### Searching among crystals of two elements for a crystal with a set band gap

Goal: one of 9 crystals of two elements with a band gap of 1.95 eV, within 0.20 eV. Candidates are calculated singly with PBEsol in FLEUR MaX-R8.1. The geometries come from a prior relaxation carried out with LDA. The table below lists the mean atomic mass of each candidate, which is already known.

| candidate | mean atomic mass (u) |
|---|---|
| TlTe (I4/mcm) | 166 |
| WC (zinc blende) | 98 |
| MnFe3 (C2/m) | 56 |
| SiO2 (P4_2/mnm) | 20 |
| K2Te (P6_3/mmc) | 69 |
| VSi (rock salt) | 40 |
| GeO2 (P4_2/mnm) | 35 |
| NaF (P6_3/mmc) | 21 |
| SnO2 (P4_2/mnm) | 50 |

For crystals of two elements, earlier results link a higher mean atomic mass to a lower value of band gap in most cases. I pick candidates with this in mind.

1. The search begins with VSi. Its band gap is 0.00 eV.
2. Too low, so I move to a lower mean atomic mass and pick SiO2 (20 u). The result is 5.63 eV.
3. From the last two results, a linear estimate puts the target at a mean atomic mass of about 33 u. Among the remaining crystals, GeO2 is closest with 35 u. It gives 1.87 eV.

This crystal meets the target, and I end the search.